# Selecting one of the crystals of space group C2/c that contain oxygen by its volume per atom

A volume per atom of 10.60 Å³, within 0.20 Å³, is sought among 12 crystals of space group C2/c that contain oxygen. Candidates are calculated one after another with MACE-MPA-0 in MACE 0.3.16.

The table lists the candidates with their known mean atomic mass.

| candidate | mean atomic mass (u) |
|---|---|
| Ga2GeO5 | 37 |
| Ru2O3 | 50 |
| LaScO3 | 46 |
| ScGaO3 | 33 |
| Si2SnO6 | 30 |
| Li2ZrO3 | 26 |
| MgH2SeO5 | 21 |
| Li2PdO2 | 30 |
| SrCuPbO3 | 68 |
| Ag2PbO2 | 91 |
| MgZnSi2O6 | 24 |
| NaLiAg2O2 | 46 |

In crystals of space group C2/c that contain oxygen, the mean atomic mass and the volume per atom mostly rise together, as earlier results show. Those with a higher mean atomic mass thus tend to have a larger volume per atom. This guided the search.

The search begins with SrCuPbO3, which gives 15.25 Å³. The value is too high. The search moves to a lower mean atomic mass. Li2PdO2, with 30 u, gives 10.99 Å³. From the last two results, a linear estimate gives a mean atomic mass of about 27 u. The next candidate is Li2ZrO3, with 26 u. It gives 10.48 Å³. This crystal is therefore the one sought.